Question: at which strain along [11-20] under uniaxial stress does the band gap of Bi2Te3 (R-3m) reach 0.565 eV, within 0.010 eV? Calculations with RS-DDH in VASP are used to find out. Before these calculations, all structures had been relaxed using r2SCAN+D3(BJ). The available settings are -3, -1.5, 0, +1.5 and +3 %, and no others can be run.

Run 1, at -3 %, yields 0.680 eV. Too high on the first run, which already used an extreme setting. The remaining choices all lie on one side. Trying -1.5 %: 0.676 eV. Right direction, too short a step. The next run at 0 % gives 0.640 eV. A straight line through the last two runs reaches the target at about +3.1 %. The nearest available setting is +3 %, which gives 0.480 eV. Straight-line estimate: +1.4 %. The run at +1.5 %, nearest to it, yields 0.570 eV. That is within the tolerance of the target, so the search stops here.